Using LDA in VASP 6.6.1, we calculate the mean nearest-neighbour distance of 12 crystals that contain titanium one by one until we find a value within 0.03 Å of 2.60 Å.

We already have the mean atomic mass for all candidates, as listed here.

```
candidate,structure,mean atomic mass (u)
HfTiH4,P4/mmm,38.40
Sr2TiMnSe6,Fm-3m,75.19
TiN,NiAs type,30.94
Ti4Si3Ge,R3,43.54
ZrTiN2,R-3m,41.78
Ti3CN2,P-3m1,30.60
HfTi7Si8,Cm,46.14
TiAl5CoMo,P4/mmm,42.21
HfTiSi2,Pmc2_1,70.63
ZrTiTe4,P-3m1,108.25
Hf2TiSiO8,I-4m2,46.74
SrCaZrTiO6,I-4,36.28
```

Among crystals that contain titanium, a higher mean atomic mass has mostly gone with a larger mean nearest-neighbour distance in earlier results, and this guides which candidate to try next.

Run 1: ZrTiTe4, giving 2.80 Å.

Since the value is too high, the next choice is Sr2TiMnSe6, whose mean atomic mass of 75.19 u is lower. It yields 2.60 Å.

This crystal meets the target of 2.60 Å within the tolerance, so it is the one we were looking for, found after two runs.